Aim of this series: pick out, from 10 crystals that contain bismuth, a crystal with a degree of spin polarisation near the Fermi level of 92 % within 4 %, calculating one candidate at a time with WC in FLEUR MaX-R8.1. Geometry: relaxed with PBE prior to the calculations recorded here. Listed below is the mean atomic mass of each candidate, known in advance.

| candidate | structure | mean atomic mass (u) |
|---|---|---|
| ErBi | rock salt | 188.1 |
| MnSnBi | Fmmm | 127.5 |
| Eu3BiP | P-6m2 | 139.2 |
| FeBiTe3 | cubic perovskite | 129.5 |
| InCoAu2Bi | P3m1 | 155.3 |
| Mn2NiAuBi2 | R3m | 130.6 |
| Tb2BiO2 | I4/mmm | 111.8 |
| CrBiPO | P4/nmm | 77.0 |
| Mn6GaBi | P-6m2 | 76.0 |
| GaFe6Bi | P-6m2 | 76.7 |

Earlier results for crystals that contain bismuth showed that those with a higher mean atomic mass mostly had a higher degree of spin polarisation near the Fermi level. This guided the choice of candidates.

Run 1 was on Mn6GaBi. The degree of spin polarisation near the Fermi level came to 4 %.

Below target, so the search went to InCoAu2Bi, whose mean atomic mass of 155.3 u is higher. Result: 57 %.

Result too low. Moved to a higher mean atomic mass with ErBi (188.1 u): 94 %.

Its result lay within the tolerance, so this was the crystal looked for. The search ended after three runs.